### Tuning the density of GeSiC2 (P3m1) by biaxial strain in the (11-20) plane

For GeSiC2 (P3m1), the density should reach 4.252 g/cm³, give or take 0.010 g/cm³. The setting varied is the biaxial strain in the (11-20) plane, and each run uses MACE-MPA-0 in MACE 0.3.16. Runs are available only at the following settings: 0, +1.2, +2.4 and +3.6 %.

Starting at 0 %, the calculation gives 4.505 g/cm³. Going to +2.4 % is the natural next step, because the value is too high and stretching a crystal usually lowers its density. The run at +2.4 % gives 4.332 g/cm³. Drawing a straight line through the last two results puts the target near +3.5 %. The closest setting on offer is +3.6 %, and it gives 4.246 g/cm³. The run at +3.6 %, with 4.246 g/cm³, meets the target. The search needed three runs.